Selecting from crystals of space group C2 by band gap

The question was which of 15 crystals of space group C2 came to a band gap of 4.76 eV, within 0.20 eV. Candidates were calculated one after the other with LDA in GPAW. Geometry: relaxed with PBEsol prior to the calculations recorded here.

The mean atomic mass of each candidate was already known:

```
candidate    mean atomic mass (u)
Si2GeSnO8                      31
GeSnSe2S2                      69
Li2Ga2TeSe3                    65
Si3GeO8                        24
Ti2GeO6                        29
AgAuSb3                       134
TiGeO4                         31
Ti2Si3Ge                       42
Si2SnO6                        30
CuPt                          129
GaIn3Te2Se2                   103
K4TiCO6                        26
HfTi2O6                        41
LuYSi2O7                       39
TaNb3N4                        64
```

For crystals of space group C2, earlier results showed mean atomic mass and band gap moving in opposite directions: where the mean atomic mass was higher, the band gap was mostly smaller. The candidates were chosen accordingly.

1. The search began with GaIn3Te2Se2. Result: 0.00 eV.
2. Since the value was too low, the next candidate needed a lower mean atomic mass. K4TiCO6, at 26 u, was run and gave 3.50 eV.
3. The last result was below the target. Next was Si3GeO8, chosen for its lower mean atomic mass of 24 u, and it gave 4.67 eV.

The value fell within the tolerance, so the search ended with this crystal.